### Finding the share of O replaced by F that gives TiSiO4 (Cmmm) a chosen lattice parameter c

I want to find the share of O replaced by F at which TiSiO4 (Cmmm) has a lattice parameter c of 2.792 Å, within 0.001 Å. For this I use AM05 in VASP 6.6.1. The runs I have available cover 0, 6.25, 12.5 and 25 % and nothing in between.

At 0 % I obtain 2.783 Å. Since the first run sat at the edge of the range and fell short, I can only move in one direction. I take 12.5 % and obtain 2.794 Å. With the target somewhere between the results at 0 % and 12.5 %, I choose 6.25 % next. There I get 2.792 Å. That meets the target 2.792 Å within the tolerance, and I stop.

For reference, here are all of these runs in the order I carried them out.

\begin{tabular}{lr}
\hline
share replaced (\%) & c (Å) \\
\hline
0 & 2.783 \\
12.5 & 2.794 \\
6.25 & 2.792 \\
\hline
\end{tabular}